Among 9 crystals that contain aluminium, I searched for the one whose electronic permittivity is 4.83, with a tolerance of 0.20. I calculated the electronic permittivity for each candidate in turn using LDA in VASP 6.6.1.

Earlier calculations give the band gap for every candidate. I list them below.

| candidate | structure | band gap (eV) |
|---|---|---|
| ScAlO3 | R-3c | 3.97 |
| Al2InP3 | I-4m2 | 1.42 |
| TaAlO4 | P-4m2 | 3.00 |
| AlAuO2 | R-3m | 0.76 |
| La2LuAlO6 | R-3 | 4.19 |
| AlGaO3 | R3c | 4.17 |
| YAlO3 | R-3 | 4.71 |
| LaLuAl2O6 | R32 | 4.89 |
| La2AlGaO6 | R-3 | 4.23 |

My choice was guided by a trend in earlier results for crystals that contain aluminium: those with a larger band gap mostly have a lower electronic permittivity.

1. For LaLuAl2O6, the first candidate, I got an electronic permittivity of 4.35.
2. Because the result was too low, I looked for a smaller band gap and chose YAlO3 at 4.71 eV. I got 4.00.
3. With YAlO3, the search moved away from the target instead of closer, so the band gap is not all that counts. I still went on with the search. Because the result was too low, I looked for a smaller band gap and chose La2LuAlO6 at 4.19 eV. I got 4.84.

So the answer is La2LuAlO6, with 4.84. This took three runs.